### Which of the crystals that contain aluminium has the minimum direct gap we are after?

Which of 11 crystals that contain aluminium has a minimum direct gap of 0.889 eV, within 0.090 eV? To find out, we calculate the minimum direct gap with LAK in VASP 6.6.1, one candidate at a time. These calculations start from structures that had already been relaxed with another method, PBE.

What we already know is the mean atomic mass of each crystal:

```
candidate   structure  mean atomic mass (u)
Al2GaSbAs2         Cm                 65.88
AlGa2N3          P3m1                 34.74
AlGaO3             R3                 28.94
BaZrAl2Se6      I-42m                 75.63
AlGaSnO5         P2/m                 36.93
Al5P4N            R3m                 27.28
AlIn3As4        P-43m                 83.89
Al3Ga3AsP5       Pmm2                 43.33
YAlN2        I4_1/amd                 35.98
Al4Sb3As        P-43m                 68.52
AlInO3            R3c                 37.96
```

The choice is guided by a pattern seen earlier in crystals that contain aluminium. Those whose mean atomic mass is higher mostly have a smaller minimum direct gap.

1. First up is AlGaO3, and its minimum direct gap is 4.698 eV.
2. That is too high, so the next pick has a higher mean atomic mass: AlIn3As4, at 83.89 u. It gives 0.924 eV.

With this result, the search is over: this is the crystal we wanted, found after two runs.